Which pressure gives TaNbO4 (Pmn2_1) a mean nearest-neighbour distance of 1.9733 Å, to a tolerance of 0.0020 Å? Runs with r2SCAN in VASP 6.6.1 settle the question. Results can be obtained at 0, 5, 10 and 20 GPa and at no other setting.

At 20 GPa, the starting point, the result is 1.9560 Å.

The search has so far produced a value that is too low. Because pressure usually brings the atoms closer together, it proceeds to 5 GPa, where the result is 1.9838 Å.

From the last two runs, a linear estimate puts the target at about 10.7 GPa. At 10 GPa, the nearest setting to this, the result is 1.9741 Å.

That result lies within the tolerance, and the search is complete.